### Solution: a crystal among crystals that contain indium with a set effective electron mass

Problem: find a crystal among 9 crystals that contain indium with an effective electron mass of 0.871 mₑ, within 0.010 mₑ. Method: calculate the effective electron mass with PBEsol+D3 in SIESTA, candidate by candidate. The crystal structures were relaxed beforehand with PBEsol.

The table below lists the band gap of every candidate, taken from earlier calculations.

```json
[
  {"candidate": "AlGa2InO6", "structure": "P-3m1", "band gap (eV)": 2.12},
  {"candidate": "InB3N4", "structure": "P-43m", "band gap (eV)": 3.38},
  {"candidate": "Ga5InN6", "structure": "R3", "band gap (eV)": 1.43},
  {"candidate": "Ga5InP6", "structure": "R3", "band gap (eV)": 1.23},
  {"candidate": "Al3In2SbAs4", "structure": "R3m", "band gap (eV)": 0.45},
  {"candidate": "AlInO3", "structure": "R3c", "band gap (eV)": 2.44},
  {"candidate": "Al3In3As2P4", "structure": "Cm", "band gap (eV)": 1.45},
  {"candidate": "AlGaInAs3", "structure": "Cm", "band gap (eV)": 0.67},
  {"candidate": "Al3In3As4P2", "structure": "Cm", "band gap (eV)": 1.04}
]
```

Earlier results for crystals that contain indium show that those with a larger band gap mostly have a larger effective electron mass. This guides the choice. The first candidate is Ga5InN6, with an effective electron mass of 0.138 mₑ. Since the value is too low, we choose InB3N4, whose band gap is larger, at 3.38 eV. Its result is 0.866 mₑ. This crystal meets the target of 0.871 mₑ within the tolerance, so it is the one we wanted.